Which biaxial strain in the (100) plane gives Zn3CdHg2O6 (Cm) an in-plane stress of 3.17 GPa, within 0.30 GPa? Runs with PET-OMat-S in UPET are carried out until this is settled. Runs are available at -3, -1.5, +1.5 and +3 % and at no other settings.

We begin at +1.5 % and obtain 1.57 GPa. It is known that more stretching needs more tensile stress. With the present value too low, the search therefore continues with +3 %, and the result is 3.07 GPa. The result falls within the tolerance, and the search stops after two runs.